**Tuning the mean nearest-neighbour distance of InAlSb2 (R3m) by strain along [0001] under uniaxial stress**

The aim is to find the strain along [0001] under uniaxial stress that brings the mean nearest-neighbour distance of InAlSb2 (R3m) to 2.701 Å, to within 0.001 Å. Calculations use SevenNet-0+D3(BJ) in SevenNet. Only the settings -3, -2, -1 and 0 % are available for runs.

The first run, at -1 %, gives 2.710 Å. Next comes -2 %, chosen because stretching a crystal usually moves its atoms apart and the value so far is too high. This run gives 2.705 Å. Next, a linear estimate: about -2.8 %. The nearest available setting is -3 %, and it gives 2.701 Å. That is close enough to the target of 2.701 Å, and the search stops here.

All runs, in the sequence in which they were carried out, are collected here.

| strain (%) | mean nearest-neighbour distance (Å) |
|---|---|
| -1 | 2.710 |
| -2 | 2.705 |
| -3 | 2.701 |